Sought: the biaxial strain in the (0001) plane that brings the strain normal to the plane of YCuO2 (P6_3/mmc) to −0.43 %, within 0.06 %. Each run uses BLYP in Quantum ESPRESSO 7.5. The available settings are -1, -0.5, +0.5 and +1 %. No other setting can be run.

The first run, at +1 %, gives −0.61 %. It is known that a crystal that is stretched in a plane usually gets thinner across it. Because the current value is too low, the next run used +0.5 % and obtained −0.30 %. The search ends without a match. The target of −0.43 % lies between the results for +0.5 % and +1 %, which are adjacent settings, yet both miss the tolerance. Of the two, +0.5 % comes closest with −0.30 %. Linear interpolation puts the target near +0.71 %.